Worked example: tuning the mean nearest-neighbour distance of ScAlIn4N6 (P3m1) through the share of N replaced by As

Using UPET and PET-MAD-S 1.6, we search for the share of N replaced by As at which ScAlIn4N6 (P3m1) reaches a mean nearest-neighbour distance of 2.327 Å within 0.030 Å. Calculations are available only at the following settings: 0, 33.3, 66.7, 83.3 and 100 %.

Starting at 0 %, the calculation yields 2.075 Å. Since the opening run sat at an end of the available settings and fell short of the target, the search can move in one direction only. The next candidate is 33.3 %, which yields 2.218 Å. Drawing a straight line through the last two points gives an estimate of about 59 %. We run the nearest setting, 66.7 %, and get 2.316 Å. With this result inside the tolerance, the search ends after three runs.